The question considered is which biaxial strain in the (001) plane brings the mean nearest-neighbour distance of Hf4Si2GeSnO16 (P-4m2) to 1.8092 Å, with a tolerance of 0.0006 Å. It is answered by PET-OMat-S+D3(BJ) calculations in UPET 0.3.1. Calculations are available only at the following settings: -0.75, 0, +0.75 and +1.5 %.

The run at 0 %, the first of the series, gives 1.8015 Å. As stretching a crystal usually moves its atoms apart, and the value obtained so far was too low, the search continued with +1.5 %. The result was 1.8094 Å. The result is close enough to 1.8092 Å, so no further runs are needed. The search took two runs.